# Adjustment of pressure to set the lattice parameter a of WGePbO6 (P2)

At what pressure does the lattice parameter a of WGePbO6 (P2) equal 5.936 Å to within 0.005 Å? This is determined by PET-OMAD-S calculations in UPET. Calculations are available only at the following settings: 0, 0.5, 1 and 2 GPa.

The first run, at 0 GPa, gives 5.847 Å. With 0.5 GPa, the next run gives 5.866 Å. This setting was chosen because the first run, made at the outermost available setting, gave a value below the target, which leaves settings on one side only.

Assuming a straight line through the last two results, the target lies near 2.34 GPa. The run is made at the closest available setting, 2 GPa, and gives 5.939 Å. With this result the target of 5.936 Å is reached within the tolerance, and the search stops.